Among 11 crystals of space group P-3m1, we look for one with an elastic constant C13 of 56.0 GPa ± 6.0 GPa. Candidates are calculated one by one with PBEsol in the unnamed code.

Earlier calculations give the mean nearest-neighbour distance of each candidate:

<table>
<tr><th>candidate</th><th>mean nearest-neighbour distance (Å)</th></tr>
<tr><td>AgPdSn2</td><td>2.739</td></tr>
<tr><td>Nb3SnPb2O9</td><td>2.180</td></tr>
<tr><td>Bi2Se3</td><td>2.889</td></tr>
<tr><td>Ti3Ni2</td><td>2.496</td></tr>
<tr><td>Zr2TiN3</td><td>2.206</td></tr>
<tr><td>AlGa2Co2</td><td>2.399</td></tr>
<tr><td>AlWN2</td><td>2.057</td></tr>
<tr><td>Sn3SeS2</td><td>2.892</td></tr>
<tr><td>Zr2NbCN2</td><td>2.254</td></tr>
<tr><td>HfNb2CN2</td><td>2.204</td></tr>
<tr><td>SrCa2As2</td><td>2.966</td></tr>
</table>

Earlier results for crystals of space group P-3m1 show that those with a larger mean nearest-neighbour distance mostly have a lower elastic constant C13. This guides the choice.

First candidate: AlWN2, with 150.8 GPa.

Since the value is too high, the next candidate has a larger mean nearest-neighbour distance: Ti3Ni2, with 2.496 Å. Result: 114.6 GPa.

The result is above the target. A larger mean nearest-neighbour distance is needed, so AgPdSn2 (2.739 Å) comes next and gives 70.2 GPa.

The last two results give a linear estimate of about 2.817 Å for the mean nearest-neighbour distance. Among the rest, Bi2Se3 (2.889 Å) is nearest. It gives 13.4 GPa.

After four runs, the search ends without a match. The results so far and the rule that guided the search put the wanted mean nearest-neighbour distance between 2.739 Å and 2.889 Å, but no untried candidate falls in that range. The closest result was that of AgPdSn2, at 70.2 GPa.